Search among crystals of space group P4/mbm by formation energy

Sought is the one among 10 crystals of space group P4/mbm whose formation energy equals -0.4813 eV/atom within 0.1000 eV/atom. Each candidate is calculated in turn with PBE using VASP 6.6.1. Earlier calculations give the following values of mean nearest-neighbour distance for the candidates.

| candidate | mean nearest-neighbour distance (Å) |
|---|---|
| Ta2NbB2 | 2.240 |
| Al3Ge2 | 2.739 |
| Sr2ZrHfO6 | 2.199 |
| K2HCl | 2.898 |
| Sr2ZrPbO6 | 2.225 |
| Sr2ZrRuO6 | 2.152 |
| Ga3Ge2 | 2.823 |
| Lu2AgGe2 | 2.723 |
| Na2HCl | 2.504 |
| RbAlF4 | 2.008 |

Since earlier results for crystals of space group P4/mbm show a higher formation energy mostly where the mean nearest-neighbour distance is larger, the candidates are chosen with this in mind.

Starting with Ta2NbB2, the calculation gives -0.6669 eV/atom. This is too low, so a crystal with a larger mean nearest-neighbour distance comes next: Lu2AgGe2, whose mean nearest-neighbour distance is 2.723 Å. It gives -0.6381 eV/atom. The next candidate, Al3Ge2, has a larger mean nearest-neighbour distance (2.739 Å), as the last result was too low. It gives 0.1643 eV/atom. No untried candidate has a mean nearest-neighbour distance between 2.723 Å and 2.739 Å, which is where the results and the search rule place the wanted crystal. The search therefore stops here. Of the crystals computed, Lu2AgGe2 came closest, with -0.6381 eV/atom.